The question is at which pressure the minimum direct gap of NaSn2BiO6 (P4mm) reaches 2.88 eV, within 0.02 eV. I answer it with r2SCAN calculations in VASP. I can run the calculations only at the following settings: 0, 1.5, 3 and 4.5 GPa.

I begin with a run at 0 GPa and obtain 2.75 eV. The first run, at the extreme end of the available settings, gave a result that was too low, so only the settings on one side of it remain. I continue with 3 GPa, which gives 2.99 eV.

I estimate the target at about 1.6 GPa with a straight line through the previous two runs. Running at 1.5 GPa, the nearest setting, I obtain 2.87 eV. This is within the tolerance, so I stop here.